## Finding the biaxial strain in the (001) plane that gives CoNiSiGe (Pm) the volume per atom I want

The aim is to locate the biaxial strain in the (001) plane for which the volume per atom of CoNiSiGe (Pm) comes to 12.814 Å³ within 0.020 Å³, using PET-OMat-S in UPET. Runs are only possible at -1, 0, +1 and +2 %, so the answer has to come from one of those settings.

The first run, at 0 %, gives 12.701 Å³. Because stretching a crystal usually gives it more volume, a result that is too low points toward +1 %. Running that setting gives 12.815 Å³. This is close enough to the target of 12.814 Å³, and the search ends after two runs. Interpolated from the runs, exactly 12.814 Å³ corresponds to around +0.99 %.